Our aim was to identify, among 13 crystals that contain bismuth, a crystal with a formation energy of -0.648 eV/atom to within 0.070 eV/atom. Each candidate's formation energy was calculated in turn with PBEsol in CP2K 2026.2.

The volume per atom of each candidate is known from earlier calculations and is listed in the table below.

```
candidate              volume per atom (Å³)
Lu2BiAs (P4/nmm)                       29.2
Os2Bi2O7 (Fd-3m)                       12.8
BiSbAs2O10 (P-1)                       14.6
NaTi2BiO6 (C2/m)                       15.5
CaAuBi (half-Heusler)                  27.3
BiSb (P4/mmm)                          32.8
Ca6SiBiN2 (Fm-3m)                      22.5
LaGa2BiO6 (P4/mmm)                     11.8
K5Sr2Bi3 (I4/mmm)                      43.9
KCdBi (P4/nmm)                         33.7
NbBiO2 (R-3m)                          17.8
Ba2Ag2BiSb (P-3m1)                     32.5
In2Pd3Bi2 (C2/m)                       22.0
```

For crystals that contain bismuth, previous results indicate that the formation energy tends to be higher where the volume per atom is larger, and the choice of the next candidate followed this trend.

We began with BiSbAs2O10 and obtained a formation energy of -0.908 eV/atom.

As that fell short of the target, NbBiO2 followed, a crystal with a larger volume per atom (17.8 Å³), and it gave -1.533 eV/atom.

With NbBiO2, the result moved away from the target instead of toward it, a reminder that the volume per atom does not decide everything. The search continued. With the value below the target, we moved to Ba2Ag2BiSb, whose volume per atom of 32.5 Å³ is larger, and found -0.682 eV/atom.

That matches the target of -0.648 eV/atom, and the search was complete.